At which biaxial strain in the (0001) plane does the maximum zone-centre phonon frequency without LO shift of Si2Ge (P-3m1) reach 503.2 cm⁻¹, within 0.8 cm⁻¹? This section answers the question with LDA calculations in CP2K. Calculations are available at -2, -1, 0, +1 and +2 % and at no other settings.

We start at 0 %. This gives 500.9 cm⁻¹.
The value is below the target. With only one run, the direction is not yet known, so we try −2 % next, which gives 513.6 cm⁻¹.
Between −2 % and 0 %, the value passes the target. So the next run is at −1 %, and it yields 504.8 cm⁻¹.
The search ends without a match. Between −1 % and 0 % the result passes 503.2 cm⁻¹, yet both values stay outside the tolerance. The best available choice is −1 %, which gives 504.8 cm⁻¹. A linear estimate places the target at about −0.6 %.